The question addressed here is which biaxial strain in the (001) plane yields a volume per atom of 10.76 Å³ for ZrHfGe2O8 (I-4), within 0.02 Å³. It is answered by PBE calculations in VASP 6.6.1. Runs are possible at -2, -1, 0, +1 and +2 % only, and no other settings were considered.

The first calculation, at 0 %, gives 10.65 Å³. Because stretching a crystal usually gives it more volume, and the current value is too low, the search was moved to +2 %. There, 10.90 Å³ was obtained. The straight line through the two latest values crosses the target at roughly +0.9 %. Accordingly, +1 % is chosen as the nearest available setting, and 10.77 Å³ is obtained. Since the deviation from 10.76 Å³ is within the tolerance, this setting was accepted and the search was terminated after three runs.